**Crystals that contain cadmium: selection by bulk modulus**

Which of 11 crystals that contain cadmium has a bulk modulus of 125.62 GPa within 5.00 GPa? Candidates calculated in turn with MACE-MPA-0 using MACE. Candidates with their formation energy, as calculated before:

| candidate | structure | formation energy (eV/atom) |
|---|---|---|
| Ta2ZnCdO7 | Imma | -2.38 |
| AlCdNi6C2 | P4/mmm | -0.11 |
| ZnCdSn2O4 | Pm | -1.29 |
| BaSrCd2As4O14 | P1 | -1.83 |
| Zn4Cd3CuO8 | Cm | -1.25 |
| Mg3CdO4 | P-43m | -2.32 |
| MgZnCd2S3O | Pm | -1.00 |
| CdTe | P3_121 | -0.39 |
| CdTe | wurtzite | -0.49 |
| Ca2Mg2CdO5 | Immm | -2.54 |
| NaCdSi | P4/nmm | 0.10 |

For crystals that contain cadmium, earlier results give a trend: where the formation energy is higher, the bulk modulus is mostly lower. The choice of candidates follows this.

Run 1, BaSrCd2As4O14: bulk modulus 57.60 GPa. This is too low, so the next candidate has a lower formation energy: Ca2Mg2CdO5, with -2.54 eV/atom. It gives 123.43 GPa. This is the crystal sought. Search closed.